Adjusting biaxial strain in the (0001) plane to reach a target strain normal to the plane in Te (P3_121)

Calculations at the LDA level in VASP 6.6.1 are used here to find at which biaxial strain in the (0001) plane the strain normal to the plane of Te (P3_121) equals −2.26 %, within 0.20 %. The available settings are -3, -1.5, +1.5 and +3 %, and runs at settings in between are not possible.

A first run at +1.5 % comes out at −1.19 %.

So far the result is too high. It is known that a crystal that is stretched in a plane usually gets thinner across it. Following this, the search moves to +3 % and obtains −2.37 %.

Here the result falls within the tolerance around the target −2.26 %, and the search ends.

For exactly −2.26 %, the interpolated setting is about +2.86 %.